## Tuning the lattice parameter c of In2O3 (Pbcn) by changing the share of In replaced by Sc

We searched for the share of In replaced by Sc at which In2O3 (Pbcn) had a lattice parameter c of 5.642 Å, allowing a deviation of 0.008 Å. All runs used PBE in VASP. We restricted ourselves to 0, 25, 50, 75 and 100 %, because no calculations could be carried out at any other setting.

The first run, at 75 %, gave 5.561 Å. Too low. One run did not tell us the direction, so we made a second one at 100 % and got 5.521 Å. From the last two points, a straight line gave about 24 % for the target. The nearest available setting was 25 %. It gave 5.641 Å. This met the target of 5.642 Å within the tolerance, so we stopped.